Goal: a lattice parameter a of 5.7664 Å for Sr2HfSnO6 (I4/m), within 0.0050 Å, by choice of share of Sr replaced by Ca. The runs are done with MACE-MPA-0 in MACE 0.3.16. Only the settings 0, 25, 50, 75 and 100 % are available for runs.

The search begins at 75 %, with a result of 5.6852 Å.

This is too low, and one run does not show which way to go. A second run at 100 % gives 5.6627 Å.

Since the last change led away from the target, we try 25 % instead and obtain 5.7359 Å.

Still on the same side of the target, we go on to 0 %. This gives 5.7630 Å.

The deviation from the target of 5.7664 Å is within the tolerance, so no further runs are needed.

The following table summarizes every run in the order in which it was performed.

```
share replaced (%)   a (Å)
75                  5.6852
100                 5.6627
25                  5.7359
0                   5.7630
```